The aim was to find, among 14 crystals of space group Cm, a crystal whose minimum direct gap equals 0.87 eV to within 0.09 eV. Each candidate was calculated in turn using PBEsol in Quantum ESPRESSO. The mean nearest-neighbour distance of each candidate, as obtained in earlier calculations, appears in the table below.

```
candidate     mean nearest-neighbour distance (Å)
MgZn3Hg2S6                                 2.3746
Ga3In2As3P2                                2.4326
Mg5PbSe3S3                                 2.4998
GaInP2                                     2.3982
Al4As3P                                    2.4156
TlGeI2Br                                   2.7624
Zn5PbSe3S3                                 2.3806
Zn2SeS                                     2.3474
CaVAsO6                                    1.7728
ZrHf2TiO8                                  2.0027
GaAl3As4                                   2.4564
Zr2TiGeO8                                  1.8889
Ga6AsP5                                    2.3583
ScAlGa2In2N6                               1.9739
```

In previous work on crystals of space group Cm, crystals with a larger mean nearest-neighbour distance were found for the most part to have a smaller minimum direct gap. This observation informed the order in which candidates were examined.

1. The search started with Al4As3P, yielding 1.68 eV.
2. With the result above the target, the search moved to Mg5PbSe3S3, whose mean nearest-neighbour distance is larger at 2.4998 Å, and obtained 2.51 eV.
3. Contrary to the rule of thumb, the value for Mg5PbSe3S3 lies further from the target, so the mean nearest-neighbour distance is not all that matters. The search was continued. To lower the value, a candidate with a larger mean nearest-neighbour distance was selected. TlGeI2Br, with 2.7624 Å, gave 0.85 eV.

As the value lies within the tolerance, this is the crystal sought, found after three runs.